### Finding the biaxial strain in the (001) plane that gives Ga5InN6 (Cm) the wanted volume per atom

I want to find the biaxial strain in the (001) plane at which Ga5InN6 (Cm) has a volume per atom of 11.89 Å³, to within 0.01 Å³. The runs use PBEsol in Quantum ESPRESSO 7.5. The setup allows runs at -1.5, -1, -0.5 and 0 %, with no settings in between or beyond these.

Starting at -1.5 %, the calculation gives 11.78 Å³. So far the result is too low. It is known that stretching a crystal usually gives it more volume. That points to -1 % as the next setting, and it gives 11.85 Å³. Linearly, the last two runs point to about -0.71 %. The run at -0.5 %, as close as the settings allow, gives 11.92 Å³. No setting reaches the target of 11.89 Å³ within the tolerance. The neighbouring settings -1 % and -0.5 % give results on either side of it, but neither is close enough. The closest is -0.5 %, with 11.92 Å³. A straight line between the two results reaches the target at about -0.71 %.